**Finding a target formation energy among crystals that contain aluminium**

Among 9 crystals that contain aluminium, I searched for a formation energy of -0.2370 eV/atom within 0.0400 eV/atom, running PBEsol in VASP 6.6.1 for one candidate at a time. Known mean nearest-neighbour distances from earlier calculations, per candidate:

\begin{tabular}{lrr}
\hline
candidate & structure & mean nearest-neighbour distance (Å) \\
\hline
Zr4Al2CO & P-31m & 2.44 \\
YAl2N3 & C2/c & 2.05 \\
Al4NiCu & P4/mmm & 2.45 \\
Al4SbAs3 & P-43m & 2.50 \\
Al2GaP2N & Cm & 2.07 \\
AlGa3Sb2As2 & Cm & 2.51 \\
Al2RhIr & P4/mmm & 2.58 \\
Al3Ga2Sb4As & Cm & 2.58 \\
LuScAl2O6 & R3 & 1.93 \\
\hline
\end{tabular}

Previous results for crystals that contain aluminium say that a larger mean nearest-neighbour distance mostly means a higher formation energy, at least within this group. The search relies on that.

1. First candidate: Al3Ga2Sb4As, with a formation energy of -0.1490 eV/atom.
2. Above target, so the next candidate has a smaller mean nearest-neighbour distance: AlGa3Sb2As2 at 2.51 Å. It gives -0.2031 eV/atom.

That is close enough to -0.2370 eV/atom to be within the tolerance, so this crystal is the one sought.